Using PBE+D3(BJ) in Quantum ESPRESSO, we search 9 crystals that contain nitrogen for one with a minimum direct gap of 2.296 eV, allowing a deviation of 0.080 eV. Candidates are calculated one at a time. The crystal structures were relaxed beforehand with PBE, a different method from the one used for these calculations.

For every candidate, the mean atomic mass is already known. It is given in the following table.

| candidate | mean atomic mass (u) |
|---|---|
| Si5GeN8 (R-3m) | 23.22 |
| Sn3N4 (P31c) | 58.88 |
| Ge3N4 (P31c) | 39.13 |
| Al2InN3 (Immm) | 35.13 |
| Ge3N4 (P6_3/m) | 39.13 |
| LiMgN (half-Heusler) | 15.08 |
| Al5P4N (Imm2) | 27.28 |
| GaAlN2 (R3m) | 31.18 |
| AlN (NiAs type) | 20.49 |

Among crystals that contain nitrogen, earlier results suggest that the minimum direct gap is mostly smaller when the mean atomic mass is higher. The search makes use of this trend. We begin with GaAlN2. Its minimum direct gap comes out as 2.529 eV. Too high. The next choice is Al2InN3, with a higher mean atomic mass of 35.13 u, and it yields 2.372 eV. The search ends here, as this crystal matches what we were looking for.